### Which pressure gives NbTeO (Pmn2_1) the volume per atom we want?

At which pressure does the volume per atom of NbTeO (Pmn2_1) reach 16.605 Å³, within 0.100 Å³? I answer this with PBEsol calculations in VASP. Runs are available at 0, 5, 10 and 20 GPa and at no other setting.

I start at 20 GPa and get 15.509 Å³. With the value too low, I look at what we know: pressure lowers the volume per atom. This points me to 5 GPa, and that run gives 16.938 Å³.

The linear estimate from the last two runs is about 8.5 GPa. I use 10 GPa, the nearest available setting, which gives 16.383 Å³. Neither 5 GPa nor 10 GPa gives a result within the tolerance, although they are neighbours and 16.605 Å³ lies between their results. There is no setting in between to try. The closest is 10 GPa, at 16.383 Å³, and a straight line between the two results suggests about 8.0 GPa.